This part looks for a crystal among 11 films that contain mercury whose work function is 4.37 eV, with a tolerance of 0.07 eV. Candidates are calculated one after the other with PBEsol, using VASP.

For each candidate, the mean nearest-neighbour distance has been calculated before, and the values are given in the table below.

| candidate | crystal structure | film | mean nearest-neighbour distance (Å) |
|---|---|---|---|
| KHg2(110) | Imma | 8.6 Å | 3.1505 |
| Ti3Au4Hg2(001) | – | 13 Å, Hg at the surface | 2.8089 |
| Zn2Hg3(101) | – | 12 Å, Zn at the surface | 2.9139 |
| HgP2(11-20) | P6_3/mmc | 9.9 Å | 2.4014 |
| Ti6HgSn3Pb2(110) | – | 7 Å, Pb at the surface | 2.8394 |
| K2AgHg3(110) | – | 9 Å, Ag at the surface | 3.0045 |
| In10Au2Hg3(100) | – | 9 Å, Au at the surface | 2.9482 |
| Al4NiHg(11-20) | R-3m | 4.1 Å | 2.4259 |
| Na2HgSn(110) | F-43m | 5.1 Å | 2.9693 |
| LiCu2Hg(0001) | – | 7 Å, Cu at the surface | 2.5309 |
| Mg2Hg(100) | Pnma | 6.1 Å | 2.8529 |

Among films that contain mercury, the work function has mostly been found to decrease as the mean nearest-neighbour distance becomes larger in earlier results, so this helped decide which candidate to try next.

1. The search starts with LiCu2Hg(0001), which gives 3.76 eV.
2. This is too low, so the next candidate has a smaller mean nearest-neighbour distance: HgP2(11-20), with 2.4014 Å. It gives 4.99 eV.
3. A straight line through the two latest results points to a mean nearest-neighbour distance near 2.4667 Å. The remaining candidate closest to this is Al4NiHg(11-20) (2.4259 Å). The calculation yields 4.34 eV.

The search is complete: Al4NiHg(11-20) gives 4.34 eV, after three runs in total.